# Looking through crystals that contain aluminium for the right band gap

The aim here is to find, among 12 crystals that contain aluminium, one with a band gap of 6.2 eV to within 0.3 eV. Each candidate gets its own HSE03 calculation in VASP, one after the other. The crystal structures were relaxed beforehand with PBEsol. Here is the mean atomic mass of each candidate, which we already know:

```json
[
  {"candidate": "Al4Sb2AsP", "structure": "Pm", "mean atomic mass (u)": 57.17},
  {"candidate": "ScAl2GaO6", "structure": "R3", "mean atomic mass (u)": 26.46},
  {"candidate": "Al4AsP3", "structure": "Amm2", "mean atomic mass (u)": 34.47},
  {"candidate": "AlGaCu2O4", "structure": "P-3m1", "mean atomic mass (u)": 35.97},
  {"candidate": "LuAl3O6", "structure": "R3", "mean atomic mass (u)": 35.19},
  {"candidate": "Al2SbAs", "structure": "R3m", "mean atomic mass (u)": 62.66},
  {"candidate": "LaAlO3", "structure": "P3m1", "mean atomic mass (u)": 42.78},
  {"candidate": "AlInP2", "structure": "P3m1", "mean atomic mass (u)": 50.94},
  {"candidate": "AlInSbN", "structure": "P3m1", "mean atomic mass (u)": 69.39},
  {"candidate": "Ga3AlN4", "structure": "R-3m", "mean atomic mass (u)": 36.52},
  {"candidate": "Hf4AlN3", "structure": "P6_3/mmc", "mean atomic mass (u)": 97.87},
  {"candidate": "Al6SbAs2P3", "structure": "C2", "mean atomic mass (u)": 43.87}
]
```

In earlier results for crystals that contain aluminium, those with a higher mean atomic mass have tended to show a smaller band gap, and we use that to choose the next candidate.

The search opens with AlInP2. Its band gap is 2.0 eV.

That is too low, so we moved to a crystal with a lower mean atomic mass: ScAl2GaO6, at 26.46 u. It gives 6.3 eV.

That matches the target of 6.2 eV, so this crystal is our answer and the search is done.